To find out which biaxial strain in its plane brought the electron affinity of Sn4TeSe3 (single layer) to 3.216 eV (within 0.009 eV), I did a series of calculations in VASP with HSE06. I was limited to runs at 0, +0.75, +1.5 and +2.25 %, so no intermediate settings were tried.

The first run, at 0 %, gave 3.171 eV. The result from the first run, made at an end setting, was too low. Because no setting existed past that end, the search could only continue in one direction, and +0.75 % gave 3.189 eV. The step was in the right direction but too small. Going further to +1.5 % gave 3.235 eV. In the end there was no suitable setting. The target of 3.216 eV fell between the results of +0.75 % and +1.5 %, adjacent settings whose values both lay outside the tolerance. The nearer one was +1.5 %, with 3.235 eV, and a linear estimate placed the target near +1.19 %.